**Volume per atom of Al2GaInP4 (R3m) as a function of biaxial strain in the (0001) plane**

Goal of this search: a volume per atom of 21.36 Å³ for Al2GaInP4 (R3m), with a tolerance of 0.06 Å³. The setting varied is biaxial strain in the (0001) plane. Calculations use PET-OMAD-S in UPET. The choice of settings is fixed. Calculations can be done at -3, -2, -1 and 0 %, and at no other values.

The first run, at 0 %, gives 21.54 Å³. We know that stretching a crystal usually gives it more volume. The current value is too high. This points to -1 % as the next setting. The result is 21.24 Å³. The search ends without a match. Settings -1 % and 0 % are neighbours, and 21.36 Å³ falls between their results. Both miss the tolerance. Of the two, -1 % comes closest at 21.24 Å³. Linear interpolation puts the target near -0.6 %.